Strain along [001] under uniaxial stress needed for a given mean nearest-neighbour distance in Mg3Cu5 (C222)

This entry records a search for the strain along [001] under uniaxial stress at which Mg3Cu5 (C222) attains a mean nearest-neighbour distance of 2.61 Å to within 0.01 Å, using PBEsol in SIESTA 5.4.2. For this question the available runs cover -2, -1, 0, +1 and +2 % only.

A first calculation at 0 % returns 2.58 Å. Given that stretching a crystal usually moves its atoms apart, a result that is too low calls for a move toward +2 %. The run there gives 2.61 Å. This meets the target of 2.61 Å within the tolerance, and the search is complete.